### Determination of the strain along the line at right angles to a shortest lattice vector under uniaxial stress that gives WMoTe4 (single layer) a specified electron affinity

The question considered here is the strain along the line at right angles to a shortest lattice vector under uniaxial stress at which WMoTe4 (single layer) attains an electron affinity of 3.706 eV, with a tolerance of 0.006 eV. Calculations with PBEsol, carried out in VASP 6.6.1, are used to answer it. Calculations are available only at -1.5, -0.75, 0, +0.75 and +1.5 %.

The search begins at -1.5 %, where the result is 3.630 eV. A value that is too low at the very edge of the range leaves only one direction open. Accordingly, 0 % is tried next, with a result of 3.671 eV.

The last two results, joined by a straight line, point to about +1.28 %. The nearest available setting is used, at +1.5 %, and gives 3.742 eV. A linear estimate from the last two runs places the target at about +0.74 %. The run is made at +0.75 %, the nearest available setting, and gives 3.705 eV. This satisfies the tolerance. The search therefore ends, having required four runs in total.